Step by step: setting the density of SnP (rock salt) with the share of P replaced by As

At which share of P replaced by As does the density of SnP (rock salt) reach 6.9 g/cm³? We allow a tolerance of 0.1 g/cm³ and find the answer with PET-OMAD-S calculations in UPET. The settings available to us are limited to 0, 25, 50, 75 and 100 %, so the search has to stay within these values.

Our first calculation is at 25 %, and the result is 6.2 g/cm³. The value is below the target. With only one result, we do not yet know which direction raises it, so we try 0 % next and get 5.9 g/cm³. A linear estimate from the last two runs puts the target at about 83 %. The nearest setting we can use is 75 %, which gives 6.7 g/cm³. The last two runs define a straight line, and that line reaches the target near 94 %. The closest setting on offer is 100 %. It gives 6.9 g/cm³. That result lies within the tolerance, and we can stop here. The search took four runs.